Finding the strain along [110] under uniaxial stress that gives WSi2 (I4/mmm) the wanted uniaxial stress

To find out at which strain along [110] under uniaxial stress the uniaxial stress of WSi2 (I4/mmm) equals −12.24 GPa within 1.00 GPa, a series of MACE-MPA-0 runs was made in MACE. We only have calculations at -2, -1, +1 and +2 %, so those are the settings to choose from.

The search begins at +1 %, with a result of 5.63 GPa. The value so far is too high. Since more stretching needs more tensile stress, the next setting to try is −2 %, which gives −11.71 GPa. That result is within the tolerance, which ends the search.